VMo3S8 (P-6m2): lattice parameter c against pressure

Which pressure brings the lattice parameter c of VMo3S8 (P-6m2) to 23.87 Å? We accept results within 0.06 Å. Each run is done with VASP 6.6.1 at the rev-vdW-DF2 level. The list of possible settings is fixed: 0, 1.5, 3 and 4.5 GPa. Runs at other settings are not possible.

We start at 0 GPa. The result is 24.39 Å. The search stands at a value that is too high. It is known that pressure usually shortens the lattice parameters. Following that, the next setting is 3 GPa. It gives 23.51 Å.

A straight line through the last two points hits the target near 1.8 GPa. Running at 1.5 GPa, the closest setting, gives 23.87 Å. The result falls within the tolerance. The search is done, with three runs in total.